### Finding the biaxial strain in the (001) plane that gives GaP (zinc blende) a wanted isotopically pure lattice thermal conductivity at 300 K

Calculations with PBEsol in VASP are used to determine the biaxial strain in the (001) plane at which the isotopically pure lattice thermal conductivity at 300 K of GaP (zinc blende) comes to 127.4 W/(m K), within a tolerance of 2.0 W/(m K). For this question we are restricted to runs at -1.5, 0, +1.5 and +3 %.

Starting at 0 %, we obtain 117.3 W/(m K). The value so far lies below the target. Since one run cannot show the direction to go, we try +1.5 % next and obtain 105.1 W/(m K). A straight line through the last two runs reaches the target at about -1.2 %. The nearest available setting is -1.5 %, and there the result is 127.4 W/(m K). This lies within the tolerance of the target, so the search ends here.